## A screen of crystals of three elements for a given minimum direct gap

Target: a minimum direct gap of 2.13 eV ± 0.10 eV, sought among 11 crystals of three elements. Each candidate is a separate HSE06@PBE calculation in GPAW 26.7.0. Structures were taken as relaxed with r2SCAN prior to the calculations reported here.

The candidates and their previously known mean atomic mass are listed here.

```
candidate,structure,mean atomic mass (u)
YAlO3,Cm,32.8
Al3GaSe6,Cm,62.4
Cd5Te3Se2,Cm,110.3
KInS2,R-3m,54.5
Ba2Bi2O5,P2_1/c,85.8
CdHgS2,Cm,94.3
AuTeI,P2_1/c,150.5
ZrSnSe4,I-4,87.6
Hf5SiN8,F-43m,73.8
LiTaO3,Pnma,47.2
LaYO3,Pnma,55.2
```

Among crystals of three elements, a higher mean atomic mass has mostly gone with a smaller minimum direct gap in earlier results. The search used this as a guide. Starting with CdHgS2, the calculated minimum direct gap is 1.18 eV. Too low. Moving to a lower mean atomic mass, the search takes Hf5SiN8, at 73.8 u, which returns 2.29 eV. Taking the last two results as points on a straight line places the target at a mean atomic mass near 76.8 u. With 85.8 u, Ba2Bi2O5 is the nearest remaining candidate. It gives 3.01 eV. The result for Ba2Bi2O5 moved away from the target, against the rule of thumb, so mean atomic mass does not decide the matter on its own. The search continues. As the result exceeds the target, the next candidate has a higher mean atomic mass. ZrSnSe4 (87.6 u) yields 2.08 eV. This crystal meets the target within the tolerance, and the search finished after four runs.